Among 11 crystals of space group Pmmm that contain silicon, one with a longitudinal speed of sound of 6.94 km/s, within 0.09 km/s, is sought. Candidates are calculated one at a time with PBE in the unnamed code. Each candidate's mean atomic mass is known beforehand and listed below.

| candidate | mean atomic mass (u) |
|---|---|
| NbVSi2 | 50.00 |
| ZrVSi2 | 49.58 |
| HfWSiGe | 115.76 |
| TiVSi2 | 38.74 |
| TiTaSi2 | 71.25 |
| TiNbSi2 | 49.24 |
| HfWSiC | 100.61 |
| HfVSi2 | 71.40 |
| HfPdWSi | 124.21 |
| ZrTiSi2 | 48.82 |
| ZrHfSiGeO8 | 41.54 |

In earlier results for crystals of space group Pmmm that contain silicon, the longitudinal speed of sound is mostly lower where the mean atomic mass is higher. Candidates are chosen accordingly. For HfVSi2, the first candidate, the longitudinal speed of sound is 5.26 km/s. Too low. Next is TiVSi2, whose mean atomic mass is lower at 38.74 u, giving 6.92 km/s. With the result inside the tolerance of the target, this crystal is the one sought. The search took two runs.